SiSn (Imm2): setting the density by biaxial strain in the (001) plane

We look for the biaxial strain in the (001) plane that brings the density of SiSn (Imm2) to 4.536 g/cm³ (tolerance 0.006 g/cm³), calculating with GFN1-xTB in tblite. Runs are restricted to -1.2, 0, +1.2 and +2.4 %, and no other settings can be requested.

The first run, at 0 %, gives 4.495 g/cm³.

So far the result is too low. It is known that stretching a crystal usually lowers its density, so −1.2 % is the next setting to try. It gives 4.539 g/cm³.

This is within the tolerance, so the search ends.